The question is which biaxial strain in the (0001) plane gives WS2 (P6_3/mmc) a maximum zone-centre phonon frequency without LO shift of 441 cm⁻¹, within a tolerance of 1 cm⁻¹. Each step is a calculation with PBE+D3(BJ), carried out in VASP 6.6.1. Runs are available at -2.4, -1.2, 0, +1.2 and +2.4 % and at no other settings.

At +2.4 %, the opening run comes out at 427 cm⁻¹.

Since the opening run was already at an extreme setting and fell short, the search could only move in one direction from there. It turned next to +1.2 %, which yields 433 cm⁻¹.

Fitting a straight line to the last two points puts the target near -0.4 %. At 0 %, the nearest setting available, the result is 438 cm⁻¹.

On a linear estimate, the target lies at about -0.7 %. The nearest setting that can be used is -1.2 %, and it gives 443 cm⁻¹.

The search closes without a match. The target of 441 cm⁻¹ lies between the results for -1.2 % and 0 %, two adjacent settings, but both miss by more than the tolerance allows. Of the pair, -1.2 % comes nearest with 443 cm⁻¹. Interpolating linearly between them puts the target at about -0.7 %.

The following table brings all of the runs together, keeping the order in which they were done.

| strain (%) | max. phonon at Γ, no LO shift (cm⁻¹) |
|---|---|
| 2.4 | 427 |
| 1.2 | 433 |
| 0 | 438 |
| -1.2 | 443 |